For Sc3B5As8 (Pm), the question is what share of As replaced by P gives a lattice parameter a of 5.759 Å, within 0.004 Å. Runs at different settings were calculated in UPET with PET-OMat-S. Only a fixed set of settings is available for the runs, namely 0, 12.5, 87.5 and 100 %.

Starting at 12.5 %, the calculated value is 5.748 Å. This is lower than the target. To see which direction helps, a second run is made at 87.5 %, with a result of 5.569 Å. The last step went the wrong way, so the next run is at 0 %, on the other side. It gives 5.759 Å. This result is close enough to the target of 5.759 Å, and the search stops after three runs.